Here we look for a crystal among 8 crystals of four elements with a net spin moment per atom of 0.298 μB, within 0.009 μB, calculating the net spin moment per atom with r2SCAN+D3(BJ)-ATM in the unnamed plane-wave code candidate by candidate.

Here are the candidates together with their volume per atom, as found in earlier calculations.

| candidate | volume per atom (Å³) |
|---|---|
| Sr2CaRu3O9 (P4/mmm) | 12.003 |
| VW3Se2S6 (P3m1) | 18.695 |
| ReW3Se3S5 (P3m1) | 19.186 |
| In2CuSnO6 (P-6m2) | 12.410 |
| VWSeS3 (P3m1) | 18.503 |
| Ba2LaRuO6 (P-1) | 15.586 |
| HfTiV2O8 (Imm2) | 10.637 |
| ReMo3Se3S5 (P3m1) | 19.139 |

The choice here is guided by earlier results for crystals of four elements, where a larger volume per atom has mostly come with a smaller net spin moment per atom.

A first calculation for Sr2CaRu3O9 yields a net spin moment per atom of 0.416 μB.

That is too high, so the next candidate has a larger volume per atom: Ba2LaRuO6, with 15.586 Å³. It gives 0.300 μB.

That matches 0.298 μB within the tolerance, so this crystal is the one sought, found after two runs.